The task is to find the biaxial strain in the (001) plane at which the mean nearest-neighbour distance of Zn3CdSeS3 (Cm) reaches 2.3830 Å, within 0.0008 Å, using PET-MAD-S 1.6 calculations in UPET. Only the settings -0.8, 0, +0.8 and +1.6 % were available for the runs.

Starting at −0.8 %, the calculation gives 2.3661 Å. With the value too low, the choice of the next setting follows from the fact that stretching a crystal usually moves its atoms apart. It is 0 %, with a result of 2.3714 Å. According to a straight line through the two latest runs, the target should be met near +1.75 %. The nearest setting, +1.6 %, gives 2.3827 Å. With this value inside the tolerance, the search stops after three runs.